# Adjustment of biaxial strain in the (010) plane to meet a density specification for Li2PNO2 (Cmc2_1)

Target: a density of 2.57 g/cm³ for Li2PNO2 (Cmc2_1), within 0.01 g/cm³. The setting varied is biaxial strain in the (010) plane, and the density is calculated with r2SCAN using the unnamed plane-wave code. Runs are available only at 0, +1, +2 and +3 %.

The first run, at 0 %, gives 2.65 g/cm³. At this stage the value is too high. Given that stretching a crystal usually lowers its density, +1 % is the setting to try. It returns 2.61 g/cm³. On a linear estimate the target lies at about +2.0 %. Running at the nearest available setting, +2 %, yields 2.57 g/cm³. That is within tolerance of the target, so the search stops here.